Among 11 films that contain tellurium, a crystal with an ionisation energy of 6.096 eV, within 0.040 eV, was sought. Candidates were calculated one after another using HSEsol in VASP. The geometries had been relaxed with a different method, PBEsol, prior to these calculations.

Values of band gap for each candidate, taken from earlier calculations, were as follows.

```json
[
  {"candidate": "Ge3TeSeS(010)", "crystal structure": "Cm", "film": "5.9 Å", "band gap (eV)": 0.86},
  {"candidate": "Sn2TeSe(11-20)", "crystal structure": "R-3m", "film": "8.7 Å", "band gap (eV)": 0.90},
  {"candidate": "Cd2HgTe2Se(11-20)", "crystal structure": "P3m1", "film": "6.7 Å", "band gap (eV)": 1.94},
  {"candidate": "HgCdTe2(100)", "crystal structure": "Pmn2_1", "film": "9.2 Å", "band gap (eV)": 1.86},
  {"candidate": "RbIn3Au2Te6(101)", "crystal structure": "–", "film": "8 Å, Au at the surface", "band gap (eV)": 1.85},
  {"candidate": "CdPbTeSe(11-20)", "crystal structure": "P3m1", "film": "6.9 Å", "band gap (eV)": 2.17},
  {"candidate": "Zn2TeSe(11-20)", "crystal structure": "P3m1", "film": "8.3 Å", "band gap (eV)": 2.83},
  {"candidate": "Sb2TeSeS(010)", "crystal structure": "P2_1/m", "film": "8.1 Å", "band gap (eV)": 1.82},
  {"candidate": "Sn2Sb2Te5(010)", "crystal structure": "Cm", "film": "6.2 Å", "band gap (eV)": 0.78},
  {"candidate": "Zn5Te2S3(110)", "crystal structure": "–", "film": "10 Å, Te at the surface", "band gap (eV)": 1.98},
  {"candidate": "RhAsTe(001)", "crystal structure": "P2_13", "film": "12.3 Å", "band gap (eV)": 0.54}
]
```

The choice was guided by earlier results for films that contain tellurium: in most of them, a larger band gap came with a higher ionisation energy.

For the first candidate, Sb2TeSeS(010), the calculated ionisation energy was 5.513 eV.

Being too low, the value called for a crystal with a larger band gap. CdPbTeSe(11-20), at 2.17 eV, was chosen and gave 5.430 eV.

The result for CdPbTeSe(11-20) did not follow the rule of thumb and moved away from the target. Band gap was evidently not all that mattered, and further candidates were calculated. Since the last result fell short of the target, Zn2TeSe(11-20) was tried next, as its band gap of 2.83 eV was larger. It gave 6.104 eV.

With a result within the tolerance around the target of 6.096 eV, this crystal was taken as the match after three runs.